## Searching crystals with the cubic Laves structure for one with a wanted density

The question was which of 12 crystals with the cubic Laves structure comes to a density of 7.780 g/cm³, within 0.500 g/cm³. I calculated the density one candidate at a time with PBE in the unnamed code. I started from the known mean atomic mass of each candidate, listed in the table below.

| candidate | mean atomic mass (u) |
|---|---|
| Al2Co | 38 |
| PdPt2 | 166 |
| Mg2B | 20 |
| Rb2Ir | 121 |
| Cu2Au | 108 |
| Rb2Ru | 91 |
| LiSn2 | 81 |
| Co2Ru | 73 |
| Ir2F | 134 |
| InO2 | 49 |
| Cr2Re | 97 |
| Mg2O | 22 |

In earlier results for crystals with the cubic Laves structure, the ones with a higher mean atomic mass mostly have a higher density too, so I picked candidates with that in mind.

My first choice was Co2Ru, and its density turned out to be 10.034 g/cm³.

To bring the value down, the next candidate needed a lower mean atomic mass, so I took Al2Co (38 u), which gave 4.476 g/cm³.

On a straight line through the previous two points the target falls at a mean atomic mass of about 59 u. Taking the nearest candidate left, InO2 (49 u), gave 6.011 g/cm³.

No match turned up. Based on the rule behind the search and on what we have so far, the mean atomic mass of the crystal we are after ought to lie between 49 u and 73 u. The untried candidates all fall outside that range, so the search stops here, with InO2 at 6.011 g/cm³ as the closest result.